Crystals of space group Pmc2_1 that contain oxygen: screening for a given transverse speed of sound

This page records a search among 11 crystals of space group Pmc2_1 that contain oxygen for a transverse speed of sound of 3.092 km/s (tolerance 0.070 km/s). Calculations were done one by one with MACE-MPA-0 in MACE. The candidates, with their known mean atomic mass:

| candidate | mean atomic mass (u) |
|---|---|
| SrSc2NbO6 | 36.64 |
| BaSc2ZrO6 | 41.45 |
| SrSc2HfO6 | 45.20 |
| Zn2AgBiO4 | 63.95 |
| LuNbO4 | 55.31 |
| TaGaO4 | 52.44 |
| ZrNbO4 | 41.35 |
| MgZnSnO4 | 38.91 |
| SrSc2ZrO6 | 36.48 |
| HfVO4 | 48.90 |
| HfMoO5 | 50.63 |

In earlier results for crystals of space group Pmc2_1 that contain oxygen, the transverse speed of sound is mostly lower when the mean atomic mass is higher. This trend guides the choice. For HfMoO5, the first one I calculated, the transverse speed of sound is 1.753 km/s. That is too low, so next is a crystal with a lower mean atomic mass: SrSc2ZrO6, with 36.48 u. It gives 3.809 km/s. From a linear estimate over the last two runs, the mean atomic mass should be about 41.41 u. The closest remaining candidate is BaSc2ZrO6 at 41.45 u, which gives 3.531 km/s. Drawing a straight line through the last two results points to a mean atomic mass near 49.30 u. I ran HfVO4, with 48.90 u, and got 2.323 km/s. Linear estimate: mean atomic mass of about 44.16 u. Nearest candidate left: SrSc2HfO6 (45.20 u), result 3.429 km/s. After five runs, the search ends without a match. Going by the results so far and the rule I used to pick candidates, the crystal I am after should have a mean atomic mass between 45.20 u and 48.90 u, but none of the untried candidates falls in that range. The closest I got was SrSc2HfO6, at 3.429 km/s.